I ran PBE in GPAW 26.7.0 to find the pressure at which TaSiSnC (Pmm2) reaches a volume per atom of 15.015 Å³. The tolerance was 0.100 Å³. I can only run it at 0, 5, 10 and 20 GPa.

The first run, at 0 GPa, gives 17.064 Å³. The current value is too high. The relevant fact here is that pressure lowers the volume per atom. Following it, the next setting is 10 GPa. That run gives 15.864 Å³. Drawing a straight line through the last two points puts the target near 17.1 GPa. The nearest setting I can use is 20 GPa. It gives 15.005 Å³. This is close enough to 15.015 Å³. The search ends after three runs.